Here is a search problem. Which of these 11 crystals of space group P3 that contain oxygen has a minimum direct gap of 5.47 eV to within 0.10 eV? We answer it with VASP 6.6.1 at the r2SCAN level, one candidate after another. From earlier calculations we already know the volume per atom of every candidate:

| candidate | volume per atom (Å³) |
|---|---|
| HfSi2PbO8 | 20.888 |
| Ti2GeSnO8 | 22.747 |
| Si2GePbO8 | 18.157 |
| TiSi2GeO8 | 17.699 |
| RbKAl2Ge2O8 | 15.820 |
| TiSi3O8 | 17.395 |
| Si3CO8 | 13.168 |
| HfSi2CO8 | 14.927 |
| Si3SnO8 | 17.481 |
| Si3GeO8 | 16.152 |
| ZrSi3O8 | 18.392 |

To choose the next candidate, we use a trend from earlier results for crystals of space group P3 that contain oxygen: where the volume per atom is larger, the minimum direct gap is mostly smaller.

1. The first candidate is TiSi2GeO8. Its minimum direct gap comes out as 4.96 eV.
2. Being below the target, the result points to a smaller volume per atom. For TiSi3O8 (volume per atom 17.395 Å³), the calculation gave 4.87 eV.
3. This time the rule of thumb failed: TiSi3O8 took us further from the target. The volume per atom alone does not decide the outcome. Since the result is too low, Si3GeO8 comes next. Its volume per atom of 16.152 Å³ is smaller. The calculation gives 5.51 eV.

This crystal fits the target, and the search is done.